Adjusting biaxial strain in its plane to reach a target band gap in Bi5SbTe9 (single layer)

For Bi5SbTe9 (single layer), the question is which biaxial strain in its plane gives a band gap of 0.771 eV, with a tolerance of 0.010 eV. The runs use PBEsol in VASP 6.6.1. Calculations are available only at -1, -0.5, 0, +0.5 and +1 %.

The calculation at 0 %, the first in the series, gives 0.825 eV. Too high so far. A second run at +1 % is needed to see which way to go, and it gives 0.728 eV.

A straight line through the last two runs reaches the target at about +0.56 %. The nearest available setting is +0.5 %, which gives 0.776 eV. The run at +0.5 % gives 0.776 eV, which meets the target of 0.771 eV. This ends the search after three runs.